Among 11 crystals that contain silicon, we look for one whose formation energy is -2.208 eV/atom, to within 0.090 eV/atom. Each candidate is calculated in turn with PBEsol, using VASP.

Earlier calculations give the mean nearest-neighbour distance of every candidate. These values are collected in the following table.

| candidate | mean nearest-neighbour distance (Å) |
|---|---|
| In2Ag2Au3Si3 (Pm) | 2.614 |
| AlPd2Si2 (P-3m1) | 2.442 |
| NiPtSi3 (P3m1) | 2.337 |
| Si11GeC2 (R3m) | 2.162 |
| Ag2SiTe3 (Cc) | 2.590 |
| Cu4SiGeO8 (I-4m2) | 1.780 |
| ZrNb3Si4 (Pm) | 2.518 |
| SiO2 (R32) | 1.623 |
| CdFe2Co4Si (R-3m) | 2.358 |
| CaSiN2 (I-42d) | 1.921 |
| NiPtSiGe (Pmc2_1) | 2.342 |

The choice is guided by what earlier results show for crystals that contain silicon: a larger mean nearest-neighbour distance usually comes with a higher formation energy. The first candidate is Si11GeC2, whose formation energy comes out as 0.257 eV/atom. Too high. Following the rule of thumb, we choose Cu4SiGeO8, whose mean nearest-neighbour distance of 1.780 Å is smaller, and find -1.235 eV/atom. The result lies above the target. We therefore turn to a crystal with a smaller mean nearest-neighbour distance, namely SiO2 (1.623 Å), and obtain -2.858 eV/atom. After three runs, the search stops here with nothing found. Read together with the rule that guided the choice of candidates, the results place the mean nearest-neighbour distance of the wanted crystal between 1.623 Å and 1.780 Å. No candidate that remains untried has a mean nearest-neighbour distance in that interval, and the nearest value obtained was -2.858 eV/atom, for SiO2.